The aim here is a mean nearest-neighbour distance of 2.0474 Å for Ca3WO6 (R-3), accurate to 0.0005 Å, and the setting to vary is the biaxial strain in the (0001) plane. All runs use r2SCAN in VASP. We should keep in mind that runs can only be made at the following settings: -2, -1, 0, +1 and +2 %.

The first run, at 0 %, gives 2.0460 Å.

The value so far is too low. Since stretching a crystal usually moves its atoms apart, the next setting should lie on the side this indicates, and so we take +1 %, which gives 2.0473 Å. This result is within the tolerance, so the search is finished.